We look for the strain along [0001] under uniaxial stress that brings the volume per atom of Si5Ge4C (R3m) to 19.383 Å³, with a tolerance of 0.020 Å³, using PBEsol calculations in SIESTA. Calculations can only be run at the following settings: -2, -1, 0, +1 and +2 %.

The first calculation is made at +2 % and gives 19.610 Å³. At this stage the value is too high. We know that stretching a crystal usually gives it more volume, so we move to 0 % and obtain 19.370 Å³. This result is close enough to the target, so no further runs are needed.